**Finding the share of Cd replaced by Zn that gives CdTe (zinc blende) a chosen density**

At which share of Cd replaced by Zn does the density of CdTe (zinc blende) reach 5.777 g/cm³ within 0.004 g/cm³? Determined by calculations with PBEsol in VASP 6.6.1. The available settings are limited to 0, 25, 50, 75 and 100 %.

At 100 %: 5.737 g/cm³.

The first run used the extreme setting, and its value was too low, so only settings on one side remain. Next is 75 %, giving 5.776 g/cm³. That matches 5.777 g/cm³ within tolerance, and the search stops here, after two runs.